# Strain along [010] under uniaxial stress required for a target mean nearest-neighbour distance in Mo2Sn3S10 (C2/m)

The aim is to find the strain along [010] under uniaxial stress at which Mo2Sn3S10 (C2/m) has a mean nearest-neighbour distance of 2.500 Å, to within 0.001 Å. Calculations were performed with rev-vdW-DF2 using Quantum ESPRESSO 7.5. Results exist for the settings -2.4, -1.2, 0, +1.2 and +2.4 % only. Intermediate settings were not computed.

At 0 %, the initial calculation yields 2.504 Å. As stretching a crystal usually moves its atoms apart, and the value obtained so far was too high, the search continued with -2.4 %. The result was 2.498 Å.

A linear estimate from the last two results places the target near -1.6 %. The closest setting, -1.2 %, gives 2.501 Å. This value lies within the tolerance of the target, and the search stops after three runs.

The following table gives all runs described above, in the order in which they were made.

| strain (%) | mean nearest-neighbour distance (Å) |
|---|---|
| 0 | 2.504 |
| -2.4 | 2.498 |
| -1.2 | 2.501 |